# A search for a wanted effective hole mass among crystals of four elements

We search 12 crystals of four elements for one with an effective hole mass of 0.341 mₑ. A deviation of up to 0.060 mₑ is accepted. Each candidate is calculated in turn with PBEsol in GPAW. The band gap of every candidate is known from earlier calculations. It is shown below.

<table>
<tr><th>candidate</th><th>structure</th><th>band gap (eV)</th></tr>
<tr><td>MgZn3Cd2O6</td><td>R3</td><td>0.605</td></tr>
<tr><td>ZrSiGeN4</td><td>I2_12_12_1</td><td>2.598</td></tr>
<tr><td>Mg3Hg3Se2S4</td><td>Cm</td><td>0.434</td></tr>
<tr><td>Al2Ag2SeS3</td><td>C2</td><td>1.604</td></tr>
<tr><td>LaYAl2O6</td><td>Fm-3m</td><td>3.050</td></tr>
<tr><td>AgBiTeSe</td><td>R3m</td><td>0.513</td></tr>
<tr><td>RbSr2AsI2</td><td>P-6m2</td><td>0.809</td></tr>
<tr><td>LaLuAl2O6</td><td>P-3m1</td><td>3.201</td></tr>
<tr><td>HfSi2GeO8</td><td>P3m1</td><td>4.106</td></tr>
<tr><td>Ga5InAs3P3</td><td>Pm</td><td>0.642</td></tr>
<tr><td>Al8Sb3AsP4</td><td>R3m</td><td>0.503</td></tr>
<tr><td>Li2MgSnS4</td><td>Pc</td><td>2.475</td></tr>
</table>

Among crystals of four elements, a larger band gap mostly goes with a larger effective hole mass. Earlier results show this. We use it to choose the next candidate.

1. The first crystal tried is AgBiTeSe. The result is 0.247 mₑ.
2. The value is too low. We therefore choose a crystal with a larger band gap. That crystal is Ga5InAs3P3, with 0.642 eV. It gives 0.309 mₑ.

This crystal meets the target within the tolerance. No further candidates are needed.